## Targeting a given formation energy within crystals that contain bismuth

The question is which of 11 crystals that contain bismuth has a formation energy of -1.6584 eV/atom, within 0.0500 eV/atom. The formation energy is calculated with PBEsol in VASP 6.6.1, one candidate at a time. For each candidate, the volume per atom is known from earlier calculations and appears in the following table.

\begin{tabular}{lr}
\hline
candidate & volume per atom (Å³) \\
\hline
K4AgAuBiSb (Cm) & 33.607 \\
LiNiRhBi (F-43m) & 14.845 \\
Lu2BiP (R-3m) & 24.102 \\
BiAsO4 (I-4) & 23.680 \\
MgSnBiP (I2\_12\_12\_1) & 29.924 \\
Sr2CuBiO6 (Fm-3m) & 12.981 \\
NdYAu2Bi4 (P4mm) & 25.638 \\
BaReBiSb (I4/mmm) & 28.132 \\
Ga2InBi3 (P-3m1) & 26.399 \\
Ga8Bi2SbP5 (R3m) & 23.750 \\
Ga2In2Bi3As (Pmm2) & 32.232 \\
\hline
\end{tabular}

For crystals that contain bismuth, earlier results link a larger volume per atom with a higher formation energy in most cases, which indicates where to look next. The search opens with NdYAu2Bi4, at -0.5972 eV/atom. With the result above the target, the search moves to a smaller volume per atom and takes LiNiRhBi (14.845 Å³), which gives -0.1111 eV/atom. Against the rule of thumb, the value for LiNiRhBi is further from the target than before. The volume per atom is therefore not all that counts, and further candidates follow. Since the result exceeds the target, the next choice is Sr2CuBiO6, whose volume per atom of 12.981 Å³ is smaller. It yields -1.6616 eV/atom. This is the crystal sought, and the search ends.